At which share of Ge replaced by C does the mean nearest-neighbour distance of Si3Ge (R-3) come to 1.846 Å, to within 0.020 Å? Calculations with PET-MAD-S 1.6 in UPET are used to answer this. Calculations are available only at the following settings: 0, 25, 50, 75 and 100 %.

At 75 %, the initial calculation yields 1.988 Å.

The result lies above the target. To establish the direction of the trend, a second run is performed at 25 %, with the result 2.231 Å.

Since the value moved away from the target, the next setting, 100 %, is chosen on the other side. The result is 1.852 Å.

With this result inside the tolerance, the search is complete after three runs.

For reference, all runs are summarised below in chronological order.

```
share replaced (%)  mean nearest-neighbour distance (Å)
75                                                1.988
25                                                2.231
100                                               1.852
```